We looked for a crystal among 17 crystals of space group C2 whose band gap is 1.455 eV, within 0.200 eV, calculating one candidate at a time using HSE06@PBE in GPAW. The crystal structures were relaxed beforehand with r2SCAN, a different method from the one used for the values here.

The table below gives the mean atomic mass of each candidate, which is known beforehand.

```
candidate    mean atomic mass (u)
Mg2Cd2HgSe5                 86.89
Na2TaNbO6                   41.58
Si3Ge3N8                    29.59
LuYSi2O7                    39.28
Mg2Cd3HgTe6                112.67
TaNb3N4                     64.46
Mg2CdHg3Te6                127.37
K2TaNbO6                    44.80
SiGeSn2O8                   38.84
Zr3Ge3N8                    43.12
AlGaCdTe2S2                 75.49
Ge3SnO7                     40.78
Li2TaNbO6                   38.37
Si2SnO6                     30.10
Na3LiNb4O12                 31.98
Ge3SnO8                     38.72
Si3Ge                       39.22
```

Earlier results for crystals of space group C2 show that those with a higher mean atomic mass mostly have a smaller band gap. This guides the choice of the next candidate.

The first candidate is Mg2CdHg3Te6, whose band gap comes out at 1.048 eV. Too low, so we looked for a lower mean atomic mass. The choice is Mg2Cd3HgTe6, whose mean atomic mass is 112.67 u, and the result is 1.568 eV. The search is finished: this is the crystal that was sought, found after two runs.